**Share of Ti replaced by Zr as a control on the lattice parameter c of TiSe2 (CdI2 type)**

Calculations with rev-vdW-DF2 in Quantum ESPRESSO 7.5 are used to determine the share of Ti replaced by Zr at which TiSe2 (CdI2 type) has a lattice parameter c of 6.111 Å, to within 0.008 Å. Calculations are available only at the following settings: 0, 25, 50, 75 and 100 %.

A first calculation at 25 % gives a value of 6.036 Å.

Being below the target, this result calls for a second run to fix the direction. At 0 %, the value is 6.002 Å.

The last two runs, joined by a straight line, point to roughly 80 %. At 75 %, the closest setting available, the value is 6.111 Å.

That result is close enough to the target, so no further runs are needed. In total the search took three runs.